**Locating a chosen mean nearest-neighbour distance among crystals that contain carbon**

Calculations with r2SCAN, carried out in VASP for one candidate after another, are used to find which of 10 crystals that contain carbon has a mean nearest-neighbour distance of 1.9297 Å within 0.0090 Å. For every candidate the mean atomic mass is known in advance. The values are given below.

| candidate | structure | mean atomic mass (u) |
|---|---|---|
| Hf2Ti4CN | P-3m1 | 71.81 |
| Zr7HfC2N6 | Pm | 57.82 |
| SiGe3C4 | P-43m | 36.75 |
| Ti3V3Al2C4 | P-3m1 | 33.20 |
| NbAlC | P4/nmm | 43.97 |
| Nb3CN2 | Immm | 53.12 |
| Zr2Hf2CN2 | P2 | 82.78 |
| GeSn4C3 | Amm2 | 72.94 |
| Ti4TaC2N3 | R3m | 43.85 |
| Nb6CN2 | P-31m | 66.38 |

Among crystals that contain carbon, a higher mean atomic mass has mostly gone together with a larger mean nearest-neighbour distance in earlier results, and the search makes use of this. Calculated first, Nb3CN2 has a mean nearest-neighbour distance of 2.1730 Å. With the last value too high, SiGe3C4 is taken next, as its mean atomic mass (36.75 u) is lower. The calculation yields 1.9314 Å. This crystal is the one sought, and the search ends after two runs.